This brief seeks the biaxial strain in the (100) plane that brings the density of CuAuPdSn (Pmm2) to 12.078 g/cm³ within 0.020 g/cm³, using PBE in SIESTA 5.4.2. The choice of setting is confined to -3.6, -2.4, -1.2 and 0 %.

First run: 11.962 g/cm³ at -1.2 %. So far the value is too low. It is known that stretching a crystal usually lowers its density. Accordingly, -2.4 % is tried next and gives 12.091 g/cm³. That meets the target of 12.078 g/cm³ within the tolerance, and the search stops after two runs.